# Selecting among crystals that contain magnesium by band gap

For 14 crystals that contain magnesium, the band gap is calculated with HSEsol in VASP, candidate by candidate, until one reaches 1.700 eV within 0.200 eV. The crystal structures were relaxed beforehand with a different method, PBEsol. For all candidates, the mean atomic mass is known beforehand:

| candidate | structure | mean atomic mass (u) |
|---|---|---|
| MgZn5Se3S3 | Pm | 57 |
| MgCdC2O6 | R-3 | 26 |
| Mg4SiGeSn2N8 | P1 | 34 |
| Mg2GeSnN4 | Pc | 37 |
| MgTe | wurtzite | 76 |
| Mg2SiSe4 | spinel | 56 |
| Mg4SiSnO8 | F-43m | 27 |
| Mg4HfN4 | P-43m | 37 |
| Mg2ZnHgTe2S2 | Cm | 79 |
| BaMg2As2 | P-3m1 | 67 |
| MgO | rock salt | 20 |
| MgZn3O4 | Cm | 36 |
| Mg4TiSnO8 | F-43m | 28 |
| Mg2Cd2SeS3 | Amm2 | 56 |

The choice of candidate follows a trend from earlier results for crystals that contain magnesium: where the mean atomic mass is higher, the band gap is mostly smaller.

Calculation of Mg4HfN4 comes first and gives 3.536 eV. The result is too high, so the next candidate has a higher mean atomic mass: MgZn5Se3S3, with 57 u. It gives 2.681 eV. To lower the result, the search moves to a higher mean atomic mass, choosing BaMg2As2 (67 u). Its result is 1.660 eV. This crystal meets the target of 1.700 eV, found after three runs.